Tuning the volume per atom of Hg2TeSe (R3m) through the strain along [0001] under uniaxial stress

We ask at which strain along [0001] under uniaxial stress the volume per atom of Hg2TeSe (R3m) reaches 33.904 Å³ within 0.030 Å³, and answer this with PET-OMat-S calculations in UPET. We compute this quantity only at -2, -1, 0, +1 and +2 %.

The first run, at +2 %, gives 34.220 Å³. So far the value is too high. The known trend that stretching a crystal usually gives it more volume points toward +1 %, and the run there produces 34.064 Å³. A linear estimate from the last two runs puts the target near 0.0 %, so we run at 0 %, the closest available setting, and obtain 33.889 Å³. The result meets the tolerance, and no further runs are needed.

The runs appear below in the sequence in which we performed them.

| strain (%) | volume per atom (Å³) |
|---|---|
| 2 | 34.220 |
| 1 | 34.064 |
| 0 | 33.889 |